To find where the density of GaP (zinc blende) comes to 5.128 g/cm³, within 0.050 g/cm³, we vary the share of P replaced by As and calculate each setting with WC in GPAW. Only the settings 0, 25, 50, 75 and 100 % are available for calculation.

The search opens at 50 % with a result of 4.681 g/cm³. That is too low, and one run does not show which way to go, so we try 0 %. It gives 4.060 g/cm³.

A linear estimate from the last two results points to about 86 %. We run the closest setting, 75 %, and get 4.960 g/cm³. A linear estimate places the target around 89 %. We take the nearest setting, 100 %, and obtain 5.219 g/cm³. No setting meets the target. The neighbours 75 % and 100 % bracket 5.128 g/cm³, but both miss it by more than the tolerance allows. Of the two, 100 % comes closest with 5.219 g/cm³, and a straight line between them crosses the target near 91 %.